Search among crystals that contain yttrium for a given effective electron mass

Among 15 crystals that contain yttrium, the search looks for an effective electron mass of 0.784 mₑ, within 0.030 mₑ. Each candidate is calculated in turn with PBEsol in the unnamed plane-wave code. The band gap of each candidate, known from earlier calculations:

<table>
<tr><th>candidate</th><th>structure</th><th>band gap (eV)</th></tr>
<tr><td>YS2</td><td>C2/m</td><td>1.7</td></tr>
<tr><td>KY2CuS4</td><td>Cmcm</td><td>0.9</td></tr>
<tr><td>YAl3Ga2N6</td><td>Cm</td><td>2.4</td></tr>
<tr><td>LiYO2</td><td>P6_3/mmc</td><td>3.4</td></tr>
<tr><td>KNaY4Cu2S8</td><td>Amm2</td><td>0.9</td></tr>
<tr><td>Lu4Y2O9</td><td>R3</td><td>4.1</td></tr>
<tr><td>Y2ScInN4</td><td>C2/m</td><td>0.9</td></tr>
<tr><td>YSc2AlN4</td><td>Cm</td><td>0.3</td></tr>
<tr><td>YAlN2</td><td>P4/mmm</td><td>0.5</td></tr>
<tr><td>Y2Cl3F3</td><td>P-6m2</td><td>4.1</td></tr>
<tr><td>LuYAl2O6</td><td>Imm2</td><td>4.5</td></tr>
<tr><td>LaYAl2O6</td><td>Imm2</td><td>4.1</td></tr>
<tr><td>KYPdO3</td><td>Imm2</td><td>0.8</td></tr>
<tr><td>YGaIn2O6</td><td>P-6m2</td><td>1.4</td></tr>
<tr><td>La5YO9</td><td>Cm</td><td>3.8</td></tr>
</table>

Earlier results for crystals that contain yttrium show that those with a larger band gap mostly have a larger effective electron mass. This guides the choice here.

The first candidate is YSc2AlN4. Its effective electron mass comes out at 0.252 mₑ.

Too low, so next is YAl3Ga2N6, with its larger band gap (2.4 eV). It comes out at 0.247 mₑ.

For YAl3Ga2N6, the result moved away from the target. Band gap does not tell the whole story, so the search continues. To bring the value up, LuYAl2O6 follows, whose band gap of 4.5 eV is larger. Result: 0.777 mₑ.

The match to 0.784 mₑ identifies this crystal as the one sought. Three runs were made in all.